# On the share of In replaced by Al required for a given volume per atom of In2HgSe4 (I-4)

The aim is to find the share of In replaced by Al at which the volume per atom of In2HgSe4 (I-4) equals 26.0 Å³, within a tolerance of 0.1 Å³. The calculations use PBEsol in VASP. The set of settings at which calculations were possible is limited to 0, 25, 50, 75 and 100 %.

At 100 %, the initial run yields 25.4 Å³. A value that is too low at an extreme setting leaves only one direction open. Accordingly, 50 % was examined next, and it gave 27.1 Å³. The last two results, joined by a straight line, indicate a setting of about 82 %. The next run uses the closest available value, 75 %, and gives 26.0 Å³. With this result inside the tolerance, the search is complete after three runs.